A crystal with a target density among crystals of space group I-43m

The target is a density of 12.52 g/cm³, within 0.20 g/cm³, among 12 crystals of space group I-43m. Each candidate's density is calculated in turn with PBE in VASP 6.6.1. Each candidate's mean atomic mass is known beforehand and listed here.

```
candidate  mean atomic mass (u)
Zr4Si3                     64.2
Al4Co                      33.4
WTe4                      138.8
Sn4C                       97.4
FeBr4                      75.1
ZnCl4                      41.4
Hf4C                      145.2
Sb                        121.8
AlN                        20.5
Y3ScRu4                    89.5
Ba4Er                     143.3
Si4O                       25.7
```

Earlier results for crystals of space group I-43m point to a rule that holds for most of them: a higher mean atomic mass goes with a higher density. The candidates were picked on that basis. The first candidate is Ba4Er, with a density of 3.71 g/cm³. Too low. I moved to a higher mean atomic mass with Hf4C (145.2 u), which gives 12.64 g/cm³. This is the crystal I was looking for, so the search ends here.